The question considered is which of 8 crystals of space group C2 reaches a minimum direct gap of 1.4 eV, with a tolerance of 0.1 eV. The minimum direct gap is computed candidate by candidate, with r2SCAN in VASP.

Earlier calculations give the following values of mean nearest-neighbour distance for the candidates.

| candidate | mean nearest-neighbour distance (Å) |
|---|---|
| V2Pb3O8 | 1.88 |
| In2Cu2TeS3 | 2.39 |
| Li2Ga2TeS3 | 2.37 |
| TiGeSn2Se4S4 | 2.32 |
| Ga5As2P3 | 2.38 |
| ScGa2In3N6 | 2.19 |
| Sc6GaInN8 | 2.22 |
| Sc2In2N3F3 | 2.09 |

In earlier results for crystals of space group C2, the minimum direct gap was mostly smaller when the mean nearest-neighbour distance was larger. This tendency is used to select among the candidates.

Sc2In2N3F3 is taken first. Its minimum direct gap comes out as 2.4 eV. The value is above the target. Next comes a crystal with a larger mean nearest-neighbour distance: TiGeSn2Se4S4, at 2.32 Å. Its result is 1.3 eV. With this result the target of 1.4 eV is met within the tolerance, and this crystal is therefore the answer.